## Finding a wanted change in volume per atom among point defects in crystals that contain molybdenum

Here we go through 11 point defects in crystals that contain molybdenum, calculating the change in volume per atom of one at a time with PBE+D3(BJ) in GPAW 26.7.0, until one reaches -0.9 % within 0.2 %. The table below lists the distance to the site's neighbours of each candidate, taken from earlier calculations.

\begin{tabular}{lrrr}
\hline
candidate & crystal structure & defect & mean distance to neighbours (Å) \\
\hline
Mo2SeS3 & P3m1 & As-doped, cell of 24 atoms & 2.529 \\
Nb2WMoS8 & P3m1 & 12.5\% Ta & 2.447 \\
ZrMoS4 & Pmma & 6.25\% Br & 2.674 \\
VMoSe2S2 & P3m1 & 25\% Bi & 2.713 \\
WMoSe3S & P3m1 & P-doped, −2\% biaxial strain in the (0001) plane, cell of 24 atoms & 2.419 \\
WMo3S8 & P-6m2 & 12.5\% Br & 2.681 \\
MoS2 & P6\_3/mmc & 12.5\% Nb, +1\% biaxial strain in the (0001) plane & 2.431 \\
WMo2Se6 & Cm & S-doped, cell of 27 atoms & 2.408 \\
Mo3SeS5 & Cm & 6.67\% Cl & 2.491 \\
Mo4TeS7 & Pm & 25\% Re & 2.495 \\
TaMo3Se3S5 & Pm & 10\% Cl & 2.490 \\
\hline
\end{tabular}

Among point defects in crystals that contain molybdenum, a larger distance to the site's neighbours has in earlier results mostly gone with a larger change in volume per atom, and we use this to pick the next candidate.

The search begins with ZrMoS4 with 6.25% Br. Its calculated change in volume per atom is 1.9 %.

Since the value is too high, we move to Mo4TeS7 with 25% Re, which has a smaller distance to the site's neighbours (2.495 Å). The result is -1.1 %.

The search ends here, since this crystal is the one sought.